Finding the strain along [110] under uniaxial stress at which Zr2SiGeO8 (I-4) has the required volume per atom

Calculations with rigid-ion Morse in LAMMPS serve to determine the strain along [110] under uniaxial stress at which Zr2SiGeO8 (I-4) reaches a volume per atom of 10.207 Å³, within 0.010 Å³. Calculations can be carried out only at the following settings: -2.4, -1.2, 0, +1.2 and +2.4 %.

The first run, at 0 %, gives 10.248 Å³. Physically, stretching a crystal usually gives it more volume. The value so far being too high, the next run uses -1.2 % and produces 10.200 Å³. This meets the target of 10.207 Å³ within the tolerance, and no further runs are needed after two runs. An interpolation between the runs places exactly 10.207 Å³ at about -1.02 %.